Finding the strain along [0001] under uniaxial stress at which Fe2Co3Pt (P-3m1) reaches a given density of states near the Fermi level

We want to find the strain along [0001] under uniaxial stress that brings the density of states near the Fermi level of Fe2Co3Pt (P-3m1) to 0.852 states/eV per atom, with a tolerance of 0.007 states/eV per atom, using PBEsol calculations in VASP 6.6.1. We are restricted to the settings -2.4, -1.2, 0, +1.2 and +2.4 %, and no other runs can be performed.

Our first run is made at 0 %, and it gives 0.874 states/eV per atom. This is too high, and a single run does not tell us which way to go, so we make a second run at −2.4 %. It gives 0.987 states/eV per atom. Since the value moved away from the target, we go to +1.2 % on the other side instead and find 0.839 states/eV per atom. Both neighbouring settings, 0 % and +1.2 %, miss the target of 0.852 states/eV per atom, one from each side, and neither comes within the tolerance. We therefore take the closer, +1.2 %, with 0.839 states/eV per atom. A linear estimate between the two results suggests that the target would be met at about +0.8 %, a setting not among those available.